At which pressure does the lattice parameter a of Hf3NbC4 (Pm-3m) reach 4.5792 Å, within 0.0040 Å? I answered this with PBE calculations in VASP 6.6.1. I have 0, 4, 8 and 16 GPa to choose from when setting up runs, and nothing in between.

The first run, at 0 GPa, gives 4.6014 Å. The result so far is too high. Since pressure usually shortens the lattice parameters, I moved to 4 GPa, which gives 4.5783 Å.

That is within the tolerance, so the search ends here. For exactly 4.5792 Å, interpolation between the runs gives about 3.84 GPa.